Search for a specified band gap in crystals that contain cadmium

This section identifies which of 12 crystals that contain cadmium reaches a band gap of 3.3 eV to within 0.1 eV. Each candidate is calculated in turn with HSE06 in VASP 6.6.1. All structures used here were relaxed beforehand with r2SCAN.

For each candidate, the mean atomic mass is available in advance, as listed below.

```json
[
  {"candidate": "Mg4CdSe2S3", "structure": "R3m", "mean atomic mass (u)": 46},
  {"candidate": "Zn4CdSe2S3", "structure": "R3m", "mean atomic mass (u)": 63},
  {"candidate": "Sc3AlCd2O8", "structure": "R-3m", "mean atomic mass (u)": 37},
  {"candidate": "GaCd2AgO4", "structure": "Aem2", "mean atomic mass (u)": 58},
  {"candidate": "Zn3CdO4", "structure": "R-3m", "mean atomic mass (u)": 47},
  {"candidate": "ZnCd3Te2Se2", "structure": "P3m1", "mean atomic mass (u)": 102},
  {"candidate": "Cd2HgTe2Se", "structure": "P3m1", "mean atomic mass (u)": 127},
  {"candidate": "Cd2HgTe3", "structure": "Cmc2_1", "mean atomic mass (u)": 135},
  {"candidate": "GaCd2AgSe3S", "structure": "Cm", "mean atomic mass (u)": 84},
  {"candidate": "Mg2Zn2CdS5", "structure": "I-4m2", "mean atomic mass (u)": 45},
  {"candidate": "Mg5Cd6HgTe6S6", "structure": "P31m", "mean atomic mass (u)": 81},
  {"candidate": "In2CdSe2S2", "structure": "C2", "mean atomic mass (u)": 81}
]
```

For crystals that contain cadmium, earlier results indicate that the band gap is mostly smaller where the mean atomic mass is higher. This trend guides the search.

The first candidate is Sc3AlCd2O8, with a calculated band gap of 4.1 eV. To lower the result, we select GaCd2AgO4, with a higher mean atomic mass of 58 u. Its value is 0.6 eV. From the last two results, a linear estimate suggests a mean atomic mass of about 42 u. Among the remaining crystals, Mg2Zn2CdS5 (45 u) is closest, and its value is 3.2 eV. This crystal meets the target, and no further candidates are examined.